Searching crystals of space group P3m1 for a target transverse speed of sound

We want a crystal among 12 crystals of space group P3m1 whose transverse speed of sound is 4.11 km/s to within 0.08 km/s. Each candidate is calculated separately with PET-OMAD-S in UPET.

The following table gives the mean atomic mass, already known, for each candidate.

| candidate | mean atomic mass (u) |
|---|---|
| V3Al2WC2 | 52 |
| Zn2CdSe3 | 80 |
| Zr2HfTaN4 | 75 |
| GeSn | 96 |
| Zr3Hf3Al6C10 | 50 |
| ZrNb3Al2C2 | 56 |
| ZnCd2S3 | 64 |
| Sc2InN3 | 41 |
| ZnHg3Se4 | 123 |
| HfTi2SiC4 | 44 |
| AlGaInP3 | 51 |
| Mg3ZnSe4 | 57 |

The choice follows a trend from earlier results for crystals of space group P3m1: where the mean atomic mass is higher, the transverse speed of sound is mostly lower. The first calculation, for ZrNb3Al2C2, gives a transverse speed of sound of 4.02 km/s. The result lies below the target. A crystal with a lower mean atomic mass comes next, V3Al2WC2 (52 u), and gives 4.07 km/s. After two runs, V3Al2WC2 reaches 4.07 km/s, close enough to 4.11 km/s.